Question: at which biaxial strain in the (001) plane does the mean nearest-neighbour distance of Hg3Pb2S5 (I-4m2) reach 2.6800 Å, within 0.0007 Å? We answer this with PET-OMat-S calculations in UPET. Only the settings -3, -2, -1 and 0 % are available for runs.

Run 1 is at 0 % and gives 2.6846 Å.

The search stands at a value that is too high. It is known that stretching a crystal usually moves its atoms apart. Following that, the next setting is −2 %. It gives 2.6754 Å.

The last two runs suggest, by a straight line, a setting of about −1.0 %. The closest we can use is −1 %. It gives 2.6801 Å.

The result falls within the tolerance. The search is done, with three runs in total.